# Share of As replaced by Sb as a control on the lattice parameter a of TaAsO4 (Pnna)

At which share of As replaced by Sb does the lattice parameter a of TaAsO4 (Pnna) come to 5.59 Å, within 0.01 Å? We answer this with MACE-MPA-0 calculations in MACE. Runs are available at 0, 25, 50, 75 and 100 % and at no other setting.

The search begins at 75 %, which gives 5.62 Å. The value lies above the target. With only one run, the direction is unclear, so a second run at 50 % follows and gives 5.60 Å. With this the search reaches 5.59 Å within the tolerance and stops.